Exercise: at which strain along [0001] under uniaxial stress does the maximum zone-centre phonon frequency without LO shift of Pt (hcp) reach 177.5 cm⁻¹, within 0.9 cm⁻¹? We answer this with PBEsol calculations in Quantum ESPRESSO 7.5. Consider only -1.5, -0.75, 0, +0.75 and +1.5 %, since runs at any other setting are not possible here.

At 0 %, the calculation yields 183.3 cm⁻¹.

Since the value is too high and one run does not fix the direction, a second point is taken at +0.75 %. It gives 177.3 cm⁻¹.

Result: +0.75 %, with 177.3 cm⁻¹, which is within tolerance of the target 177.5 cm⁻¹.

An interpolation between the calculated points places an exact 177.5 cm⁻¹ at roughly +0.725 %.